Calculations with PBE0 in the unnamed code, one candidate at a time, are used to find which of 14 crystals that contain sulfur has a band gap of 1.773 eV, allowing 0.030 eV. The crystal structures used here had previously been brought to equilibrium with PBE+D3(BJ). The following table gives the known mean atomic mass for every candidate.

```
candidate       structure  mean atomic mass (u)
W2SeS3                 Cm                    90
In4Se3S               R3m                    91
ZrHf2PtS8             P-1                    75
In4TeSeS2            P3m1                    91
Ga4TeSeS2            P3m1                    69
In2SeS                R3m                    85
Mo4TeSe4S3             Cm                    77
WS2                   R3m                    83
Ti3Si4SnS16         I-4m2                    37
Ga3In5Te2Se2S4       P3m1                    83
TiSiS4              P-4m2                    34
TiSi4Sn3S16         I-4m2                    43
In2SeS              P-3m1                    85
Ga3InTeSeS2          P3m1                    74
```

The choice is guided by a trend seen in earlier results for crystals that contain sulfur: those with a higher mean atomic mass mostly have a smaller band gap.

First in line is ZrHf2PtS8, with a calculated band gap of 1.943 eV. Since the value is above the target, the search moves to a crystal with a higher mean atomic mass, namely In2SeS (R3m) (85 u), which gives 1.774 eV. This result is close enough to the target of 1.773 eV, which makes this crystal the one sought.